### Dependence of the density of NbP (CsCl type) on pressure

Calculations with PBEsol in the unnamed plane-wave code were used to establish at which pressure the density of NbP (CsCl type) comes to 7.01 g/cm³, with a tolerance of 0.01 g/cm³. Calculations are available only at -2, -1, 0, 0.7, 1.5, 3, 5, 7.5 and 10 GPa.

The search was started at 0 GPa, where a value of 7.05 g/cm³ was obtained.

As the result is too high and pressure raises the density, the search was moved accordingly. With -2 GPa, 6.98 g/cm³ was obtained.

A straight line through the last two runs reaches the target at about -1.14 GPa. The nearest available setting, -1 GPa, gave 7.01 g/cm³.

The required value of 7.01 g/cm³ is reproduced within the tolerance. No further settings were tried.